At which biaxial strain in the (001) plane does the in-plane stress of LiMg2Pt (Heusler) come to -0.745 GPa, within 0.080 GPa? Calculations with PBE in SIESTA answer this. Calculations can be carried out for -1, -0.5, +0.5 and +1 % only, and at no other setting.

Starting at +1 %, the calculation gives 0.829 GPa. Status: too high. Because more stretching needs more tensile stress, the search moves to -0.5 %, which yields -0.348 GPa. The last two runs, joined by a straight line, give an estimate of about -1.01 %. The next run is at -1 %, the nearest setting available, and gives -0.745 GPa. This satisfies the tolerance, so no further runs are needed. Total: three runs.

The following table records each run described above, in the order performed.

| strain (%) | in-plane stress (GPa) |
|---|---|
| 1 | 0.829 |
| -0.5 | -0.348 |
| -1 | -0.745 |